## A search of crystals of space group I-42d for a prescribed band gap

The question considered here is which of 10 crystals of space group I-42d has a band gap of 2.8 eV, within 0.1 eV. The band gap is calculated for one candidate at a time with LAK in VASP. The volume per atom of each candidate, known from earlier calculations, is listed in the table below.

```
candidate  volume per atom (Å³)
CdSiAs2                   25.11
GeSe2                     29.26
SiPbP2                    23.95
SiGe2Sn                   25.94
MgSiN2                    10.60
CdSiP2                    21.95
InAuTe2                   35.30
GaAuTe2                   31.87
AgBS2                     16.83
LiBS2                     14.95
```

Within crystals of space group I-42d, earlier calculations show that a smaller band gap mostly accompanies a larger volume per atom. Candidates are chosen with this in mind.

1. The first candidate is LiBS2, for which the band gap comes out as 3.2 eV.
2. Since the value is too high, AgBS2 is calculated next, its volume per atom (16.83 Å³) being larger. The result is 2.8 eV.

Its value lies within the tolerance, and this crystal is accordingly the one that was sought. The search required two runs.